We search among 11 crystals of four elements for one with a band gap of 0.426 eV. A difference of 0.100 eV is allowed. Each candidate is calculated in turn with HSEsol in VASP. The crystal structures were relaxed beforehand with PBE.

The mean atomic mass is already known for every candidate. The table lists it.

\begin{tabular}{lrr}
\hline
candidate & structure & mean atomic mass (u) \\
\hline
YSc2InN4 & Pmm2 & 44 \\
Al2GaInO6 & Cm & 33 \\
Sn2Pb3Se3S2 & R-3m & 116 \\
Mg2GeSnO6 & R3 & 34 \\
SrHgPCl & Pmm2 & 89 \\
YScAlN3 & Imm2 & 34 \\
Li4SiGeSe6 & Cm & 50 \\
ScPb2BiO6 & Fm-3m & 76 \\
MgZn5Cd2Te8 & P3m1 & 100 \\
BaTi2PbO6 & I4mm & 54 \\
Ga3SbAsP & Cm & 73 \\
\hline
\end{tabular}

We choose the next candidate with a rule from earlier results. For crystals of four elements, the band gap is mostly smaller when the mean atomic mass is higher.

1. First we calculate Li4SiGeSe6. Its band gap is 2.412 eV.
2. The result is too high. A crystal with a higher mean atomic mass should help. We choose MgZn5Cd2Te8, at 100 u, and get 1.604 eV.
3. This lies above the target. So we move to a higher mean atomic mass. Sn2Pb3Se3S2 has 116 u and gives 0.396 eV.

This crystal meets the target of 0.426 eV. The search ends after three runs.